One at a time, 12 crystals that contain germanium are calculated with PET-OMAD-S in UPET until one reaches a volume per atom of 13.90 Å³, within 0.60 Å³.

Each candidate's mean atomic mass is known in advance and listed below.

```
candidate              mean atomic mass (u)
BeGeTeC (I2_12_12_1)                   55.3
Cd2SiGeN4 (P2_1)                       47.7
Ta3Nb3Ge2 (R32)                       120.9
Ge2SnN4 (P2_1/m)                       45.7
SiGe9Sn2 (Cm)                          76.6
MgZnGe2Te6 (Pm)                       100.1
AlCuGe (half-Heusler)                  54.4
SiGe2Sn3C6 (Cm)                        50.1
MgCdGe2O6 (R3)                         37.8
Pt2Ge (I4/mmm)                        154.3
SiGeSn2 (C2/m)                         84.5
ZrGe2 (Fddd)                           78.8
```

The choice draws on earlier results for crystals that contain germanium: there, a higher mean atomic mass usually comes with a larger volume per atom.

Candidate one is SiGe9Sn2, at 24.32 Å³. Since the result lies above the target, MgCdGe2O6 comes next, with a lower mean atomic mass of 37.8 u. Its value is 10.54 Å³. The last two results, joined by a straight line, place the target at a mean atomic mass of about 47.3 u. Cd2SiGeN4, at 47.7 u, is nearest and gives 12.42 Å³. A linear estimate gives a mean atomic mass of about 55.5 u for the target. Among those left, BeGeTeC with 55.3 u is closest, and its value is 16.59 Å³. Drawing a straight line through the two latest points gives a mean atomic mass near 50.4 u, so SiGe2Sn3C6 (50.1 u) is next. It gives 13.63 Å³. That matches the target of 13.90 Å³, so this is the crystal sought. The search ends after five runs.